### Finding the pressure that gives Sb2CO5 (Imm2) a target lattice parameter a

For Sb2CO5 (Imm2), find the pressure that gives a lattice parameter a of 3.413 Å, within 0.002 Å. Method PBE+D3(BJ), program VASP 6.6.1. Settings other than 0, 1.5, 3 and 4.5 GPa cannot be run.

The first setting, 0 GPa, gives 3.430 Å.

The value is too high. Since pressure usually shortens the lattice parameters, the next setting is 3 GPa, which gives 3.399 Å.

The last two points, joined by a straight line, give about 1.6 GPa. Closest available is 1.5 GPa, giving 3.414 Å.

The target of 3.413 Å is met within tolerance, so the search stops here.